The question here is at which pressure the mean nearest-neighbour distance of NaAuC2N2 (R-3) reaches 1.5040 Å, within 0.0020 Å. We answer it with PBEsol calculations in Quantum ESPRESSO 7.5. Only a fixed set of settings is available for runs, namely 0, 2.5, 5, 7.5 and 10 GPa.

We start at 0 GPa and get 1.5263 Å.
Given that pressure usually brings the atoms closer together, and with the last value too high, the search moves on to 2.5 GPa. That run gives 1.5125 Å.
A linear estimate from the last two runs gives about 4.0 GPa. The nearest setting we can use is 5 GPa, and it gives 1.5041 Å.
This is close enough to the target of 1.5040 Å, which ends the search after three runs.